# Locating a crystal of a given formation energy among crystals of space group R-3m

Which of 13 crystals of space group R-3m reaches a formation energy of -1.79 eV/atom within 0.05 eV/atom? We answer this by calculating each candidate in turn with PBEsol in Quantum ESPRESSO. For every candidate, we know the mean atomic mass in advance, as the table shows.

```json
[
  {"candidate": "K4SeS", "mean atomic mass (u)": 45},
  {"candidate": "Nb4CN3", "mean atomic mass (u)": 53},
  {"candidate": "Ni3Au", "mean atomic mass (u)": 93},
  {"candidate": "Mg3Zn4CdO8", "mean atomic mass (u)": 36},
  {"candidate": "CdIr4", "mean atomic mass (u)": 176},
  {"candidate": "Fe2NF", "mean atomic mass (u)": 36},
  {"candidate": "ZnCu6", "mean atomic mass (u)": 64},
  {"candidate": "LaPt2Si", "mean atomic mass (u)": 139},
  {"candidate": "AuPO2", "mean atomic mass (u)": 65},
  {"candidate": "Hg2SeS", "mean atomic mass (u)": 128},
  {"candidate": "RuWN2", "mean atomic mass (u)": 78},
  {"candidate": "Nb3VN4", "mean atomic mass (u)": 48},
  {"candidate": "Ge3Sn3N8", "mean atomic mass (u)": 49}
]
```

The choice follows a trend in earlier results for crystals of space group R-3m: a higher mean atomic mass usually comes with a higher formation energy.

Our first calculation, on LaPt2Si, returns -1.02 eV/atom. Too high. The next candidate, RuWN2, has a lower mean atomic mass (78 u) and yields 0.29 eV/atom. The result for RuWN2 moves away from the target, against the rule of thumb, so the mean atomic mass is not all that counts. The search goes on. Since the value lies above the target, we choose a lower mean atomic mass and calculate Mg3Zn4CdO8 (36 u), which gives -1.82 eV/atom. This crystal is the one the search looks for, so it ends here.